Matching a required substitution energy within a set of lithium-doped crystals

The task is to pick out, from 13 lithium-doped crystals, a crystal whose substitution energy is 4.3 eV within 0.2 eV. Candidates are run one after another with PET-OMat-S+D3(BJ) in UPET.

From previous calculations, the change in volume per atom of each candidate is as follows.

| candidate | crystal structure | defect | change in volume (%) |
|---|---|---|---|
| MgZnO2 | P4/mmm | Li-doped, −1.5% biaxial strain in the (001) plane, cell of 32 atoms | -0.41 |
| SiC | zinc blende | Li-doped, cell of 54 atoms | 0.72 |
| C | diamond | Li-doped, cell of 54 atoms | 1.41 |
| MgZn5Te3S3 | Pm | Li-doped, cell of 24 atoms | -0.97 |
| ZnCdHgS3 | C2 | Li-doped, cell of 24 atoms | -0.22 |
| NaBr | rock salt | Li-doped, cell of 32 atoms | -1.32 |
| NaLaO2 | R-3m | Li-doped, cell of 28 atoms | -0.97 |
| Si3GeC4 | P-43m | Li-doped, cell of 32 atoms | 0.36 |
| Mg3Te2Se | Imm2 | Li-doped, cell of 30 atoms | -0.72 |
| AlN | wurtzite | Li-doped, cell of 72 atoms | 0.55 |
| MgZn3O4 | P3m1 | Li-doped, −2% biaxial strain in the (0001) plane, cell of 32 atoms | -0.80 |
| Na2AlInSi4O12 | C2 | Li-doped, cell of 40 atoms | -0.89 |
| WSe2 | P6_3/mmc | Li-doped, cell of 54 atoms | -0.08 |

Guide for the search: among lithium-doped crystals, the change in volume per atom and the substitution energy have mostly risen together in earlier results, a larger change in volume per atom going with a higher substitution energy.

Began with Li-doped MgZn5Te3S3 and got -0.4 eV. Result below target. Next candidate Li-doped Si3GeC4, whose change in volume per atom of 0.36 % is larger. It gives 4.2 eV. This is the crystal sought (target 4.3 eV). Search stopped after two runs.